The in-plane stress of ZnS (zinc blende) depends on the biaxial strain in the (111) plane. The setting at which it reaches -1.3 GPa, within 0.2 GPa, is located here by calculations with Stillinger-Weber in LAMMPS 22 Jul 2025. Calculations can be performed only at the following settings: -2, -1, +1 and +2 %.

The search begins at +1 %, where the value obtained is 0.9 GPa.

The value obtained so far is too high. Since more stretching needs more tensile stress, the next run is made at -1 %, which gives -1.2 GPa. This value lies within the tolerance, so no further runs are needed.